This section describes a search: at which strain along [0001] under uniaxial stress does the density of AlPd6BBi (P-6) come to 10.862 g/cm³, within 0.004 g/cm³? The calculations were done with r2SCAN, using VASP. Keep in mind that calculations can be run only at -3.6, -2.4, -1.2 and 0 %, so the answer has to be one of these settings.

At -1.2 %, the first calculation gives 10.889 g/cm³. The result so far is too high, and stretching a crystal usually lowers its density. On that basis the search continues with 0 %, which returns 10.863 g/cm³. Since this is within the tolerance, we stop here.